Which of 13 crystals of space group C2 reaches a mean nearest-neighbour distance of 2.44 Å, within 0.03 Å? We answer this with MACE-MPA-0 in MACE, calculating one candidate at a time. The mean atomic mass is available in advance for every candidate and appears in the table below.

| candidate | mean atomic mass (u) |
|---|---|
| Si2GeSnO8 | 31.3 |
| Ga2Ag2Se3S | 78.0 |
| HfNbSi2Ge2 | 78.8 |
| AuPtSn6Bi2 | 152.2 |
| Al8Cu3Ru | 42.3 |
| Li6HS2I | 23.4 |
| Al5Sb2AsP2 | 51.5 |
| Ba3CaPd2O6 | 63.4 |
| GaInAs2 | 83.6 |
| K2FeCoSe4 | 63.6 |
| ZrHfSi2Ge2 | 78.5 |
| Mg2SiSnP4 | 39.9 |
| Sc2TaNbO8 | 41.0 |

The search draws on a trend from earlier results: crystals of space group C2 with a higher mean atomic mass mostly have a larger mean nearest-neighbour distance. We start with Si2GeSnO8, whose mean nearest-neighbour distance comes out as 1.67 Å. To raise the value, the next candidate is GaInAs2, with a higher mean atomic mass of 83.6 u. It gives 2.54 Å. A linear estimate through the last two results gives a mean atomic mass of about 77.6 u for the target. Ga2Ag2Se3S, at 78.0 u, comes closest among those left and yields 2.44 Å. With this result inside the tolerance, the search is complete.